The mean nearest-neighbour distance of 8 crystals that contain gallium is calculated one candidate after another with r2SCAN+D3(BJ) in VASP, until one is within 0.04 Å of 2.71 Å.

For all candidates the mean atomic mass is known in advance. The values are:

| candidate | structure | mean atomic mass (u) |
|---|---|---|
| Ga4In4Se7S | P3m1 | 82.7 |
| GaIn3Te4 | Pm | 115.6 |
| AgGaS2 | R3m | 60.4 |
| GaB4As2N3 | Cm | 30.5 |
| Ga3AsP2 | P3m1 | 57.7 |
| Ga3In5S8 | P3m1 | 65.0 |
| Ga3In5Te8 | P3m1 | 112.8 |
| AlGaO3 | Cmc2_1 | 28.9 |

For crystals that contain gallium, earlier results indicate that the mean nearest-neighbour distance is mostly larger when the mean atomic mass is higher. This rule guided the next choice.

Starting with Ga3In5S8, the calculated mean nearest-neighbour distance is 2.45 Å. Because the result is too low, Ga4In4Se7S is calculated next, as its mean atomic mass of 82.7 u is higher. It gives 2.54 Å. The result is too low, so a crystal with a higher mean atomic mass is chosen next: Ga3In5Te8, with 112.8 u. It gives 2.72 Å. The search ends here, as this crystal fits the target. In total, three runs were made.